To find which of 11 crystals that contain palladium has a bulk modulus of 141.07 GPa, within 4.00 GPa, we run PBE calculations in VASP on one candidate at a time. From earlier calculations we already know the formation energy for each candidate:

| candidate | structure | formation energy (eV/atom) |
|---|---|---|
| NiPd | P4/mmm | 0.030 |
| InAuPdPt | Pmm2 | -0.310 |
| YPdBi | half-Heusler | -0.947 |
| Pd2Si | antifluorite | -0.615 |
| YPdGe | half-Heusler | -0.768 |
| Cu3Pd | Cu3Au type | -0.100 |
| NiPdSiGe | Pmn2_1 | -0.401 |
| AuPd3 | Cu3Au type | -0.051 |
| FePd | P4/mmm | -0.055 |
| CuPd | CsCl type | -0.117 |
| Co3Pd | Cu3Au type | 0.066 |

For crystals that contain palladium, earlier results suggest that the bulk modulus is mostly higher when the formation energy is higher. We let this guide the search.

1. Candidate one is NiPd, and its bulk modulus is 176.41 GPa.
2. The result is above the target, so we move to a lower formation energy. The crystal InAuPdPt, at -0.310 eV/atom, gives 151.44 GPa.
3. From the last two results, a linear estimate gives a formation energy of about -0.451 eV/atom. We take NiPdSiGe, the nearest remaining crystal at -0.401 eV/atom, and get 139.34 GPa.

That matches 141.07 GPa closely enough, and we have found our crystal.